## Density of states near the Fermi level of AlMo (Cmmm) as a function of strain along [100] under uniaxial stress

The strain along [100] under uniaxial stress is sought at which the density of states near the Fermi level of AlMo (Cmmm) comes to 0.63 states/eV per atom, within 0.01 states/eV per atom. The density of states near the Fermi level is calculated with LDA in ABINIT. Structural relaxation was done separately, with r2SCAN. The admissible settings are 0, +1.5, +3 and +4.5 %, and no others.

The first run is at 0 % and gives 0.58 states/eV per atom. Since the first run already sat at an end of the range and came out too low, every remaining candidate lies on one side of it. Next: +3 %. Result: 0.63 states/eV per atom. The result lies within the tolerance around the target 0.63 states/eV per atom. The search stops after two runs.